**A target volume per atom among crystals of space group P3m1**

We look among 11 crystals of space group P3m1 for one whose volume per atom is 11.3 Å³, to within 0.6 Å³. Each candidate is calculated separately with PBE in the unnamed code. The mean atomic mass is known for all candidates. Here it is:

| candidate | mean atomic mass (u) |
|---|---|
| ScBN2 | 20.95 |
| GaBP2 | 35.62 |
| TiSi3C4 | 22.52 |
| Mg2Zn3CdSe5S | 65.34 |
| SiGeSn2C4 | 48.27 |
| ScGa5N6 | 39.80 |
| GaInAs2N4 | 48.80 |
| Mg2Pb2TeSe3 | 103.44 |
| MgZnCd4O6 | 52.94 |
| NaGaInCuO4 | 41.88 |
| La2Lu2Y2O9 | 63.30 |

For crystals of space group P3m1, earlier results point one way: a higher mean atomic mass mostly comes with a larger volume per atom. The choice of candidate follows this.

We start with NaGaInCuO4, which gives 13.6 Å³.

Too high, so we go to a lower mean atomic mass: ScGa5N6 (39.80 u), which gives 12.2 Å³.

The result is above the target, so we move to a lower mean atomic mass. GaBP2 has 35.62 u and gives 16.0 Å³.

GaBP2 moves us away from the target instead of toward it. The mean atomic mass alone does not settle it. We go on searching. Since that is too high, we pick a crystal with a lower mean atomic mass, namely ScBN2 at 20.95 u. It gives 10.1 Å³.

The last two results, on a straight line, point to a mean atomic mass of about 23.93 u. TiSi3C4 is closest with 22.52 u and gives 11.2 Å³.

So this is the crystal we were looking for.